**Finding the strain along [010] under uniaxial stress that gives YTaO4 (P2/c) a chosen transverse strain**

What strain along [010] under uniaxial stress brings the transverse strain of YTaO4 (P2/c) to 0.40 %? We accept anything within 0.04 % and find it with PET-OMat-S calculations in UPET. The settings we can run are -2, -1, +1 and +2 %, and those are the only ones available to us.

Starting at +1 %, we get -0.18 %. Here the physics tells us where to go: a crystal that is stretched in one direction usually shrinks across it. Our value is too low, so we step to -1 % and get 0.19 %. If we draw a straight line through the last two points, it hits the target near -2.1 %. So we run at -2 %, the closest available setting, and get 0.41 %. That falls within the tolerance, so we are done.